The search described below seeks the share of Ge replaced by Si at which Ge2N2O (Cmc2_1) has a lattice parameter a of 9.12 Å, within 0.02 Å, with every run done with SevenNet-0+D3(BJ) in SevenNet. Runs are available at 0, 25, 50, 75 and 100 % and at no other settings, which means the setting in question can only be one of these.

The first run, at 25 %, gives 9.23 Å. This is too high, and since one run alone does not show which way to go, a second run is made at 75 %, giving 9.00 Å.

From a straight line through the last two runs, the target should be reached at about 49 %. The next run is therefore made at 50 %, the nearest setting available, and gives 9.11 Å. Since the value is within the tolerance, the search ends at this run, having used three runs in total.